Which of 13 crystals that contain calcium reaches a band gap of 1.30 eV, within 0.10 eV? To answer this, the band gap is computed with PBEsol+D3(BJ) in VASP for one candidate at a time. A prior relaxation with r2SCAN provided the crystal structures on which these calculations are based.

The following table lists the known mean atomic mass of each candidate.

```
candidate,structure,mean atomic mass (u)
Ca2Pb,Pnma,95.79
CaZn3O4,Amm2,37.53
CaLaAlO4,I4mm,38.57
CaMgCdO3,C2/m,37.46
Ca2Cu,Pnma,47.90
Ca2In,Pnma,64.99
SrCa2As2,P-3m1,63.52
CaBe2As2,P-3m1,41.59
CaMg2ZnCd2O6,Cm,39.57
Ca3Ag3SbAs2,P-62m,79.49
BaCaSn2O6,P4/mmm,51.08
CaMgO2,Pmmn,24.10
CaCd2P2,P-3m1,65.37
```

The choice is guided by earlier results for crystals that contain calcium, where the band gap is mostly smaller when the mean atomic mass is higher. For Ca2Cu, the first crystal calculated, the band gap is 0.00 eV. With the last result too low, CaMgO2 is chosen next for its lower mean atomic mass of 24.10 u. Its calculation gives 4.19 eV. From the last two points, a linear estimate suggests a mean atomic mass of roughly 40.52 u. The candidate nearest to this is CaMg2ZnCd2O6, with 39.57 u, and its result is 1.23 eV. This crystal is therefore the one the search was looking for, and the search ends after three runs.